BiSbO4 (Cmmm): finding the biaxial strain in the (001) plane for a given in-plane stress

Problem: at which biaxial strain in the (001) plane does the in-plane stress of BiSbO4 (Cmmm) reach -2.26 GPa, to within 0.40 GPa? This is answered by calculations with PBEsol in VASP 6.6.1. The available settings are -1.6, -0.8, +0.8 and +1.6 %. Runs cannot be performed anywhere else.

At +0.8 % the result is 2.04 GPa. At present the value is too high. It is known that more stretching needs more tensile stress, so the search moves to -0.8 %. This gives -2.12 GPa. The result agrees with the target of -2.26 GPa within the tolerance, so no further runs are needed.